# Targeting a prescribed lattice parameter a of Ge4TeSe3 (R3m) via the share of Ge replaced by Pb

The target is a lattice parameter a of 8.9316 Å ± 0.0200 Å for Ge4TeSe3 (R3m). The share of Ge replaced by Pb is varied and each setting is evaluated with PBE in the unnamed plane-wave code. Calculations are available only at the following settings: 0, 25, 50, 75 and 100 %.

The first run, at 0 %, gives 8.0940 Å. With the first result, obtained at the end of the range, lying below the target, the remaining candidates all lie on one side. 50 % follows and yields 8.8054 Å. Proceeding in the same direction to 75 % gives 8.8755 Å. Taking the last two results as linear gives about 95 % for the target. The nearest available setting is 100 %, with 8.9361 Å. As this is within tolerance of the target value, no further runs are needed.